### Target volume per atom of TaWCN (Pmm2): scan over biaxial strain in the (001) plane

Calculations with PBEsol in VASP were run for TaWCN (Pmm2) to find the biaxial strain in the (001) plane giving a volume per atom of 10.439 Å³, within 0.030 Å³. The available settings were -2, -1, 0, +1 and +2 %, and no runs were made at other values.

We started at 0 %, which gave 10.505 Å³. The next setting followed from physics: stretching a crystal usually gives it more volume. As the value was too high, we ran -2 %, which gave 10.211 Å³. The results at -2 % and 0 % bracketed the target. A run at -1 %, in between, gave 10.356 Å³. The results for -1 % and 0 % lay on opposite sides of 10.439 Å³, and these two settings are next to each other in the list, so no further setting was left to try. Neither result was within the tolerance. The closest was 0 %, giving 10.505 Å³, and a straight-line estimate between them came to about -0.4 %.

Each run described above appears in the table that follows, in the order in which it was carried out.

| strain (%) | volume per atom (Å³) |
|---|---|
| 0 | 10.505 |
| -2 | 10.211 |
| -1 | 10.356 |